**Screening crystals that contain aluminium for a target Young's modulus**

Problem: find a crystal among 14 crystals that contain aluminium with a Young's modulus of 476.40 GPa, within 8.00 GPa. Method: calculate the Young's modulus with PET-OMAD-S in UPET, candidate by candidate.

For each candidate the volume per atom is already known from earlier calculations:

| candidate | structure | volume per atom (Å³) |
|---|---|---|
| AlInS3 | Cm | 20.697 |
| Al2PN | P-4m2 | 14.780 |
| Li4Al2CdPd | R3m | 15.062 |
| Sc3Al3Ga2N8 | Cmm2 | 12.026 |
| AlIn2BSb4 | Cm | 28.373 |
| Al6Cu2Ru | I4/mmm | 15.993 |
| TiTa2Al8Mo | Imm2 | 15.490 |
| ZrNb3Al2C2 | P3m1 | 14.911 |
| Al2O3 | C2/m | 9.435 |
| GaAlN2 | P3m1 | 10.930 |
| Al5GaN6 | C2/m | 8.483 |
| TiNb2Al9 | C2/m | 15.637 |
| ZnAl4Pt | I422 | 15.856 |
| AlIn5B2P8 | Pm | 20.765 |

In crystals that contain aluminium, as earlier results show, the Young's modulus is mostly lower where the volume per atom is larger. This points to which candidate to take.

The search starts with TiTa2Al8Mo, which gives 166.82 GPa. The value falls short of the target, which points to a crystal with a smaller volume per atom. Al5GaN6 has 8.483 Å³, and its calculation gives 471.18 GPa. Its value matches the target of 476.40 GPa within the tolerance, and the search stops after two runs.